To find the pressure at which CO2 (R-3c) had a band gap of 8.564 eV, within 0.020 eV, a series of HSE06+D3 calculations was run in VASP 6.6.1. Only the settings 0, 1, 2, 3 and 4 GPa were available for the runs.

At 0 GPa, the first run gave 8.377 eV. At the outermost setting the value was too low. This left the settings on one side only, and of these 2 GPa was taken next. It gave 8.551 eV. This was within the tolerance, and the search ended there.